## A survey of crystals that contain tantalum in pursuit of a target density of states near the Fermi level

Here, 13 crystals that contain tantalum are candidates for a density of states near the Fermi level of 0.28 states/eV per atom, with a tolerance of 0.04 states/eV per atom. Their densities of states near the Fermi level are calculated singly with r2SCAN, run in VASP 6.6.1, until one fits. The table below gives the known mean atomic mass of every candidate.

```
candidate,structure,mean atomic mass (u)
TaPd8,I4/mmm,114.7
Ta2Nb2VN5,P-6m2,66.9
TaNbVN3,Amm2,61.1
TaCr3Si4,R3,56.2
Ta2NbRu4W,P4mm,130.4
Ba2TiTaO6,P4/mmm,59.9
Hf2Ta3,C2/m,180.0
HfTaN,P31m,124.5
Hf3TaC4,Pm-3m,95.6
TaRu3,Cu3Au type,121.0
HfTaC2,R-3m,95.9
TaNb3N4,C2/m,64.5
TaW2C,R-3m,140.2
```

For crystals that contain tantalum, earlier work suggests a general tendency: where the mean atomic mass is higher, the density of states near the Fermi level is mostly higher as well. The search makes use of this.

The first calculation, for Ta2Nb2VN5, yields 0.06 states/eV per atom.

With the value below the target, Hf3TaC4 is chosen for its higher mean atomic mass of 95.6 u. Its result is 0.16 states/eV per atom.

Linear estimation gives a mean atomic mass of about 130.0 u for the target. Among the candidates left, Ta2NbRu4W lies nearest at 130.4 u, and its result is 0.85 states/eV per atom.

A linear estimate from the last two results gives a mean atomic mass of about 101.7 u. HfTaC2 is nearest among those left. Its mean atomic mass is 95.9 u, and it gives 0.27 states/eV per atom.

The result identifies this crystal as the one sought, which concludes the search.